The question for this part of the work was at what biaxial strain in the (0001) plane the volume per atom of HfTi4C2N3 (R3m) comes to 10.158 Å³, within 0.010 Å³. We answered it with PBEsol calculations in VASP. Our runs are restricted to -1, -0.5, 0, +0.5 and +1 %, which means any answer must come from among these points.

A first run at 0 % yielded 10.009 Å³. The value obtained so far was too low, and since stretching a crystal usually gives it more volume, the search moved to +1 %, which gave 10.152 Å³. The result matches the target of 10.158 Å³ within the tolerance, and with two runs made the search was finished.